# Fermi velocity of PbS (CsCl type) as a function of pressure

The task is to find the pressure at which the Fermi velocity of PbS (CsCl type) reaches 4.8 ×10⁵ m/s, within 0.1 ×10⁵ m/s. PBEsol calculations in FLEUR provide the answer. Before these runs, r2SCAN relaxes each crystal structure. We can run calculations only at 0, 1.5, 3 and 6 GPa.

The first run, at 0 GPa, gives 4.5 ×10⁵ m/s. The search opens at the extreme end of the range, and the result there is too low. That leaves settings on one side only. We run 3 GPa next and obtain 5.1 ×10⁵ m/s. From the last two runs, a linear estimate gives about 1.5 GPa. The closest setting is 1.5 GPa, and it gives 4.8 ×10⁵ m/s. That meets the target of 4.8 ×10⁵ m/s within the tolerance, and the search stops.

For reference, the table lists each run described above in order of execution.

| pressure (GPa) | mean Fermi velocity (×10⁵ m/s) |
|---|---|
| 0 | 4.5 |
| 3 | 5.1 |
| 1.5 | 4.8 |